Locating a crystal with a given volume per atom among crystals of space group P3m1

Which of 9 crystals of space group P3m1 has a volume per atom of 21.2 Å³, within 0.8 Å³? This is found by calculations with r2SCAN+D3(BJ) in the unnamed plane-wave code, one candidate at a time. For each candidate, the mean atomic mass is known in advance. The values are as follows.

| candidate | mean atomic mass (u) |
|---|---|
| In5SbTe7Se2 | 116.5 |
| HfSnSe2S2 | 86.5 |
| ZnSiN2 | 30.4 |
| WMoSe3S | 91.5 |
| Mg4Hg2Te3Se3 | 93.2 |
| W2MoS6 | 72.9 |
| ScGaN2 | 35.7 |
| PtSnS4 | 73.7 |
| Al3B5N8 | 15.4 |

For crystals of space group P3m1, earlier results indicate that mean atomic mass and volume per atom mostly rise together. The candidates are chosen with this in mind.

First, ZnSiN2 is calculated. The result is 10.3 Å³. Too low a value is found. Next comes PtSnS4, whose mean atomic mass is higher, at 73.7 u. The result is 21.1 Å³. This is the crystal that was looked for, and the search ends.